To locate the pressure giving a density of 3.96 g/cm³ (within 0.01 g/cm³) for Si3GeC2 (P3m1), a series of LDA calculations was run in CP2K. The grid of settings comprised 0, 1.5, 3 and 4.5 GPa only.

The first run, at 1.5 GPa, gave 3.85 g/cm³. Because pressure raises the density, and the result up to that point was too low, 3 GPa was chosen next. It gave 3.90 g/cm³. According to a linear estimate based on the last two runs, the target lay at about 4.8 GPa. The next run was therefore made at 4.5 GPa, giving 3.95 g/cm³. With this result inside the tolerance, the search ended.

For reference, the runs were collected in the table below, arranged in the sequence in which they were made.

| pressure (GPa) | density (g/cm³) |
|---|---|
| 1.5 | 3.85 |
| 3 | 3.90 |
| 4.5 | 3.95 |